At which biaxial strain in the (0001) plane does the density of GaInP2 (P3m1) reach 4.365 g/cm³, within 0.020 g/cm³? Calculations with PBEsol in SIESTA 5.4.2 are used to answer this question. Within this study, a crystal can be computed at -2.4, -1.2, 0, +1.2 and +2.4 % only.

The first run, at 0 %, gives 4.434 g/cm³. It is well established that stretching a crystal usually lowers its density. As the current result was too high, the setting +1.2 % was the sensible next choice, and it returned 4.354 g/cm³. The result falls within the tolerance, which concludes the search. Between the runs, the value should pass through exactly 4.365 g/cm³ at approximately +1.03 %.